This section describes a search among 12 crystals of three elements for a volume per atom of 33.74 Å³ (tolerance 0.60 Å³). Candidates were calculated sequentially with MACE-MPA-0 in MACE 0.3.16.

Known values of mean atomic mass for the candidates are collected in the table below.

```
candidate  structure  mean atomic mass (u)
Ag2HgO2       I4/mmm                    90
CdPb3Te4        R-3m                   156
Zr3Hf3O2        P321                   105
Zr5CdPb3    P6_3/mcm                   132
TaAlRu2      Heusler                   103
Fe3MoGe4          R3                    69
CoPtSi2         P2_1                    78
In2TlP3         P3m1                    88
Hf2Mo3N5      I4/mmm                    71
LaCoNi4         Cmmm                    72
Li2DyIn      Heusler                    73
CaTiO3        I4/mcm                    27
```

Among crystals of three elements, a higher mean atomic mass has in earlier results mostly gone with a larger volume per atom. The selection of candidates was guided accordingly.

Starting with Zr3Hf3O2, the calculated volume per atom is 17.71 Å³. The value lies below the target. The next candidate, CdPb3Te4, has a higher mean atomic mass of 156 u and yields 33.59 Å³. This crystal is therefore the one sought, and the search ends here.